### Searching crystals that contain silicon for a chosen longitudinal speed of sound

Out of 12 crystals that contain silicon, one with a longitudinal speed of sound of 7.152 km/s is sought, within 0.100 km/s. Each candidate is calculated in turn with SevenNet-0 in SevenNet 0.13.0.

The mean nearest-neighbour distance of each candidate is known from earlier calculations:

```
candidate     structure  mean nearest-neighbour distance (Å)
Al2Ga2SiO8         C2/m                                 1.83
PdPt2IrSi4           Pm                                 2.43
VWSi2            Pmc2_1                                 2.45
HfTiNb2Si8           P2                                 2.60
ScInSi2O7            C2                                 1.73
NbVSi4             C2/m                                 2.59
WSiGe              I4mm                                 2.66
Mg4SiGeSn2N8         P1                                 1.92
TaVSi2Ge2            C2                                 2.58
Co5Ni3Si3Ge5         Pm                                 2.34
SiCO4             F-43m                                 1.42
Si7Ge3               Cm                                 2.38
```

The search relies on a trend seen in earlier results for crystals that contain silicon. Those with a larger mean nearest-neighbour distance mostly have a lower longitudinal speed of sound.

For a start, TaVSi2Ge2 is taken. Its longitudinal speed of sound is 5.429 km/s. Too low. The search moves to a smaller mean nearest-neighbour distance and takes Co5Ni3Si3Ge5 (2.34 Å). Its result is 5.433 km/s. The result is below the target. A crystal with a smaller mean nearest-neighbour distance is next, Al2Ga2SiO8 at 1.83 Å, and it gives 8.168 km/s. Joining the last two results by a straight line suggests a mean nearest-neighbour distance of about 2.02 Å. Mg4SiGeSn2N8, at 1.92 Å, is the nearest remaining candidate and gives 7.213 km/s. This crystal meets the target, which ends the search after four runs.